The aim is to find, among 10 crystals of space group P3m1 that contain sulfur, a crystal whose maximum zone-centre phonon frequency without LO shift is 302.5 cm⁻¹ to within 4.0 cm⁻¹. The maximum zone-centre phonon frequency without LO shift was computed with PET-MAD-S 1.6 in UPET 0.3.1, one candidate at a time. The following table lists the mean nearest-neighbour distance of each candidate, taken from earlier calculations.

| candidate | mean nearest-neighbour distance (Å) |
|---|---|
| Cu6TeSeS4 | 2.258 |
| Hg4TeSe2S | 2.660 |
| MgCdS2 | 2.477 |
| MgZnS2 | 2.367 |
| Zn5PbTe5S | 2.608 |
| ZnPbS2 | 2.467 |
| LiGaS2 | 2.249 |
| MgHgS2 | 2.493 |
| Zn5HgTe5S | 2.591 |
| MgZnCd2S4 | 2.432 |

The choice is guided by earlier results for crystals of space group P3m1 that contain sulfur: those with a larger mean nearest-neighbour distance mostly have a lower maximum zone-centre phonon frequency without LO shift.

The first candidate is Zn5PbTe5S, whose maximum zone-centre phonon frequency without LO shift comes out as 282.6 cm⁻¹. Since the result is too low, we moved to a smaller mean nearest-neighbour distance and calculated Zn5HgTe5S (2.591 Å), obtaining 303.4 cm⁻¹. The search is complete: this is the crystal being looked for.